Which of 12 crystals of space group R-3m that contain hydrogen has a band gap of 2.128 eV, within 0.200 eV? To find out, the band gap is calculated with PBEsol in Quantum ESPRESSO for one candidate at a time. We begin from the formation energy of the candidates, taken from earlier calculations and given in the table that follows.

```
candidate,formation energy (eV/atom)
Ba2HN,-0.59
Li3AgH4F8,-2.07
NaHF2,-2.29
Sr2HN,-0.72
ZrHgH6,0.05
Na2HCl,-1.00
Zr2HC,-0.78
Ca2HN,-0.90
Ti2HC,-0.80
CsRbH2,-0.19
GaHO2,-0.80
Li2HCl,-1.08
```

The search is guided by a trend seen in earlier results for crystals of space group R-3m that contain hydrogen, namely that those with a higher formation energy mostly have a smaller band gap.

The first candidate is Na2HCl. Its band gap is 3.875 eV. To bring the value down, the next candidate is Ba2HN, with a higher formation energy, namely -0.59 eV/atom. Its result is 0.934 eV. If the value changed linearly with the formation energy, the target would lie at about -0.76 eV/atom. Of the candidates still open, Zr2HC (-0.78 eV/atom) is the closest, and it gives 0.000 eV. Here the rule of thumb fails, since Zr2HC lies further from the target than before. Other factors besides the formation energy play a part, and the search continues. To raise the value, the next candidate is Ti2HC, with a lower formation energy, namely -0.80 eV/atom. Its result is 0.000 eV. The result lies below the target, and we therefore turn to a crystal with a lower formation energy: Ca2HN, whose formation energy is -0.90 eV/atom. It gives 1.957 eV. The result agrees with the target within the tolerance, so the search ends with this crystal.